Using PBE in GPAW 26.7.0, we search for the biaxial strain in the (10-10) plane that gives ZnCuSeS (P3m1) a mean nearest-neighbour distance of 2.3412 Å, within 0.0020 Å. Only the settings -2, -1, 0, +1 and +2 % were available for the calculations.

The search begins at -2 %, with a result of 2.3156 Å. The value so far is too low. Since stretching a crystal usually moves its atoms apart, the next setting should lie on the side that corrects this, so we try 0 %, which gives 2.3336 Å.

Drawing a straight line through the last two results, we expect the target at about +0.8 %. The nearest setting we can use is +1 %. It gives 2.3401 Å. The result is within the tolerance, so the search is complete after three runs in total.